# CdGa2Se4 (I-4): finding the isotropic strain that gives a target shortest interatomic distance

This section finds the isotropic strain that gives CdGa2Se4 (I-4) a shortest interatomic distance of 2.444 Å, within 0.001 Å. All runs used PBEsol as implemented in the unnamed plane-wave code. Only 0, +0.75, +1.5, +2.25 and +3 % are available as settings for the runs.

A first calculation at +0.75 % yields 2.430 Å. It is known that stretching the lattice lengthens the bonds. The result so far was too low, so the next setting was +2.25 %. This gave 2.444 Å. This meets the target within the tolerance. The search required two runs.